We want to find the biaxial strain in the (10-10) plane at which Al2GaN3 (P-3m1) has a mean nearest-neighbour distance of 2.021 Å, to within 0.001 Å, using LDA in CP2K. The settings open to us are 0, +1.2, +2.4 and +3.6 %, and no runs are possible in between.

At 0 %, the first calculation yields 2.025 Å. Since the extreme setting we began with gave a value that was too high, the search could only proceed in one direction. Running +2.4 % next gave 2.016 Å. From a straight line through the previous two points, the target should lie at roughly +1.1 %. Running at the nearest setting, +1.2 %, gives 2.021 Å. That is close enough to the target of 2.021 Å, and no further runs are needed.